Searching crystals that contain potassium for a given band gap

Which of 13 crystals that contain potassium has a band gap of 3.87 eV? A deviation of up to 0.20 eV is accepted. The band gap is computed with PBEsol in SIESTA 5.4.2, for one crystal after another. Structure relaxation was done in a separate step with r2SCAN. The following table lists the mean atomic mass of the candidates, which is already known.

```json
[
  {"candidate": "KLaNb2O6 (P4/mmm)", "mean atomic mass (u)": 46.0},
  {"candidate": "KAlGeO4 (P31c)", "mean atomic mass (u)": 29.0},
  {"candidate": "K2SnBr6 (Fm-3m)", "mean atomic mass (u)": 75.1},
  {"candidate": "KLiNb2O6 (C2)", "mean atomic mass (u)": 32.8},
  {"candidate": "KCaNbWO6 (F-43m)", "mean atomic mass (u)": 45.2},
  {"candidate": "CsK3Ti2Ag4Te8 (Amm2)", "mean atomic mass (u)": 99.9},
  {"candidate": "KNaMnCl6 (P312)", "mean atomic mass (u)": 36.6},
  {"candidate": "K2NbSbO6 (Pmm2)", "mean atomic mass (u)": 38.9},
  {"candidate": "K4CdAs2 (R-3m)", "mean atomic mass (u)": 59.8},
  {"candidate": "KZr2AlO6 (Fm-3m)", "mean atomic mass (u)": 34.5},
  {"candidate": "KAlSiO4 (P31c)", "mean atomic mass (u)": 22.6},
  {"candidate": "KInP2S7 (C2)", "mean atomic mass (u)": 40.0},
  {"candidate": "K3Ta2NbB2O12 (Amm2)", "mean atomic mass (u)": 39.3}
]
```

For crystals that contain potassium, earlier results show a trend. Where the mean atomic mass is higher, the band gap is mostly smaller. The choice of candidates follows this trend.

The search starts with KLaNb2O6. The result is 0.00 eV. Since the value is too low, the next crystal needs a lower mean atomic mass. KAlGeO4 has a mean atomic mass of 29.0 u. Its calculated value is 3.83 eV. This is the crystal the search was looking for. It was found after two runs.